Ge3N4 (Fd-3m), volume per atom. Want 10.59 Å³, within 0.03 Å³. Will scan biaxial strain in the (111) plane. PET-OMat-S calculations in UPET. Settings are limited to -1, 0, +1 and +2 %. Other values cannot be run.

Started at 0 %. Result: 10.24 Å³.

Value too low at this point. Stretching a crystal usually gives it more volume, so we try +2 % next. The run gives 10.59 Å³.

This meets the target of 10.59 Å³. Done after two runs.